# A target minimum direct gap among crystals that contain aluminium

This search goes through 10 crystals that contain aluminium to find a minimum direct gap of 5.248 eV, within 0.100 eV. One candidate is calculated at a time, using PBEsol in FLEUR. The crystal structures were relaxed beforehand with PBE. For each candidate, the mean atomic mass is already available:

```
candidate         mean atomic mass (u)
AlGaInN3 (P3m1)                  42.26
AlGaO3 (R-3c)                    28.94
ScAlO3 (R32)                     23.99
AlInP2 (P3m1)                    50.94
AlIn3O6 (Cm)                     46.74
Al4SbAs2P (Pmm2)                 51.31
ScAl2GaO6 (R3)                   26.46
LiAlO2 (R3m)                     16.48
Sc3AlN4 (I4/mmm)                 27.23
Al4As3P (P3m1)                   45.46
```

In crystals that contain aluminium, as earlier results show, the minimum direct gap mostly falls as the mean atomic mass rises: a higher mean atomic mass goes with a smaller minimum direct gap. This guides the search.

Al4As3P is calculated first. The result is 1.641 eV. The result is below the target. A crystal with a lower mean atomic mass is next, LiAlO2 at 16.48 u, and it gives 5.275 eV. LiAlO2 meets the target with 5.275 eV, after two runs.